# Search over strain along [010] under uniaxial stress for a target minimum direct gap in Al2In2As3P (Cm)

This section follows a search for the strain along [010] under uniaxial stress that brings the minimum direct gap of Al2In2As3P (Cm) to 1.59 eV, with a tolerance of 0.01 eV, based on HSE06@PBE runs in GPAW. The calculations start from structures that had already been relaxed with PBEsol. Runs are available at -2.4, -1.6, -0.8 and 0 % and at no other settings, which means the setting in question can only be one of these.

Starting at -2.4 %, the calculation gives 1.48 eV. The first run sat at one end of the available settings, and its value came out too low. That left settings on one side only, so the search moved to -0.8 %, which gave 1.56 eV. Drawing a straight line through the two most recent points puts the target at roughly -0.20 %, and the run at 0 %, the nearest available setting, yields 1.59 eV. Since the value is within the tolerance, the search ends at this run, having used three runs in total.